Finding the thickness of a film with (010) faces that gives CrSb2 (Pnnm) the wanted net spin moment per atom

We want to find the thickness of a film with (010) faces at which CrSb2 (Pnnm) has a net spin moment per atom of 1.04 μB, give or take 0.01 μB. To find it, we run PBEsol in VASP. We can only run the calculation at a fixed set of settings, namely 6.8, 10.1, 13.5 and 16.9 Å.

Our first setting is 16.9 Å, and it gives 0.88 μB. So the opening run was at the edge of the range, and it gave too low a value. There is no room to go further out, which means every remaining candidate is on one side. We take 10.1 Å next and get 1.04 μB. This is close enough to the target of 1.04 μB, and we can stop.